The aim is to find the biaxial strain in the (10-10) plane at which ZnS (wurtzite) has a band gap of 2.732 eV (within 0.020 eV), using SCAN calculations carried out with GPAW. Runs are restricted to -0.75, 0, +0.75 and +1.5 %.

A value of 2.805 eV is obtained in the first run, at -0.75 %. The first run was made at one end of the available range, and its result was too high. Only settings on one side of it therefore remain, and the next run uses 0 %, which gives 2.776 eV. A further step in the same direction, to +1.5 %, gives 2.579 eV. Somewhere between 0 % and +1.5 % the target must be reached, and a run at +0.75 % gives 2.677 eV. The settings 0 % and +0.75 % are neighbours among those available, and the target of 2.732 eV lies between their results. Neither result is within the tolerance, however. The closer of the two is 0 %, with 2.776 eV, and a straight line between the two results reaches 2.732 eV at about +0.33 %.

Listed in the following table, in the order in which they were carried out, are all runs described above.

| strain (%) | band gap (eV) |
|---|---|
| -0.75 | 2.805 |
| 0 | 2.776 |
| 1.5 | 2.579 |
| 0.75 | 2.677 |